The task: find one of 13 crystals that contain aluminium whose effective hole mass is 1.25 mₑ, within 0.06 mₑ. We calculate candidates one by one with GLLB-SC in GPAW 26.7.0. Before these calculations we relax all structures with r2SCAN. We already know the band gap of every candidate from earlier calculations. Here they are.

\begin{tabular}{lr}
\hline
candidate & band gap (eV) \\
\hline
InAlN2 (Pca2\_1) & 2.8 \\
GaAlAs2 (R3m) & 1.6 \\
AlGa3O6 (R3) & 5.8 \\
HfAl2Ru (F-43m) & 0.6 \\
YAl3O6 (R3) & 8.6 \\
AlGa3As3P (Cm) & 1.7 \\
Al2AsP (P3m1) & 2.8 \\
AlP (zinc blende) & 2.8 \\
Al2BN3 (P6\_3mc) & 6.7 \\
AlIn3AsP3 (P3m1) & 1.3 \\
AlAs (zinc blende) & 2.5 \\
AlGaIn2P4 (P-4m2) & 2.3 \\
SrTiAl2O6 (R32) & 3.5 \\
\hline
\end{tabular}

For crystals that contain aluminium, earlier results link the two properties: when the band gap is larger, the effective hole mass is mostly larger. We choose candidates with this in mind.

The search begins with Al2AsP, at an effective hole mass of 0.41 mₑ. The result lies below the target. The next candidate needs a larger band gap. We take Al2BN3 (6.7 eV) and get 0.82 mₑ. Too low. YAl3O6 has a larger band gap, 8.6 eV. Its result is 1.29 mₑ. This is the crystal we are looking for, so the search ends.